The pressure is varied until the calculated lattice parameter c of HfTi3Nb2N6 (P3m1) comes within 0.0040 Å of 14.9957 Å. All runs use PBEsol in the unnamed plane-wave code. Results may be obtained at 0, 2, 4 and 6 GPa, but not at intermediate or other settings.

At 0 GPa, the first run yields 15.0561 Å.
At this stage the result was too high. It is known that pressure usually shortens the lattice parameters. Accordingly, the search moved to 2 GPa, where the calculated value was 15.0263 Å.
Drawing a straight line through the two latest results gives about 4.1 GPa for the target. The run is made at 4 GPa, the nearest available setting, and yields 14.9959 Å.
This satisfies the tolerance. In total the search comprised three runs.